To find which of 12 crystals that contain lithium reaches a volume per atom of 24.7 Å³ (within 1.0 Å³), I calculated candidates one after the other using PBE in CP2K.

The mean atomic mass was already known for every candidate, as listed below.

| candidate | mean atomic mass (u) |
|---|---|
| LiYTeO (P3m1) | 60 |
| LiNbO3 (R3c) | 30 |
| Li2HfMoO6 (C2) | 38 |
| LiInO (P4/mmm) | 46 |
| LiAlS2 (P3m1) | 25 |
| LiCdAsO4 (I-4) | 37 |
| Li2PdI6 (I4/mmm) | 98 |
| Li3P (P6/mmm) | 13 |
| LiAgCl2 (Pmn2_1) | 46 |
| Cs2LiAlI6 (P4/mmm) | 106 |
| LiInS2 (Pmmm) | 46 |
| LiY3Te2S3 (P-62m) | 69 |

To choose, I relied on what earlier results show for crystals that contain lithium: where the mean atomic mass is higher, the volume per atom is mostly larger too.

Li2HfMoO6 came first and gave 12.6 Å³. Since the result was too low, I moved to a crystal with a higher mean atomic mass, LiY3Te2S3 (69 u), and got 38.9 Å³. Too high, so I picked LiAgCl2, whose mean atomic mass of 46 u is lower. Its result was 24.3 Å³. This one fits, and the search ended after three runs.